# Finding a crystal with a set electron affinity among sheets that contain cobalt

Which of 10 sheets that contain cobalt has an electron affinity of 5.19 eV, within 0.05 eV? To answer this, the electron affinity was calculated one candidate at a time using rev-vdW-DF2 in VASP. Earlier calculations provide the mean nearest-neighbour distance of all the candidates, and these values are collected in the following table.

| candidate | form | mean nearest-neighbour distance (Å) |
|---|---|---|
| CoSbS3 | 2 layers | 2.3214 |
| CoNiBr4 | single layer | 2.5361 |
| FeCoP2S6 | single layer | 2.1106 |
| CoBr2 | parallel, Br over Br | 2.5662 |
| CrCoS2Br2 | single layer | 2.3458 |
| CoPS3 | 2 layers | 2.1640 |
| CdCoCl4 | single layer | 2.4792 |
| CoAs2PCl2 | 2 layers | 2.2309 |
| CoIrCl6 | single layer | 2.2688 |
| CoCl2 | 3 layers | 2.4151 |

Among sheets that contain cobalt, previous results suggest that when the mean nearest-neighbour distance is larger, the electron affinity is mostly larger too, so this relation was used to select candidates.

1. I started with CoCl2, and its electron affinity comes out as 6.29 eV.
2. Since the result is too high, I chose a crystal with a smaller mean nearest-neighbour distance next, namely CoPS3 (2.1640 Å), and it gives 5.00 eV.
3. The last two results give a straight line that reaches the target at a mean nearest-neighbour distance of roughly 2.2010 Å, and CoAs2PCl2, whose mean nearest-neighbour distance of 2.2309 Å is nearest among those left, gives 4.98 eV.
4. The value for CoAs2PCl2 moved away from the target instead of toward it, so the mean nearest-neighbour distance is not the whole story, and further candidates were tried. Since the result is too low, I chose a crystal with a larger mean nearest-neighbour distance next, namely CoSbS3 (2.3214 Å), and it gives 5.20 eV.

As this falls within the allowed deviation from 5.19 eV, this crystal is the one that was sought, and the search stopped here.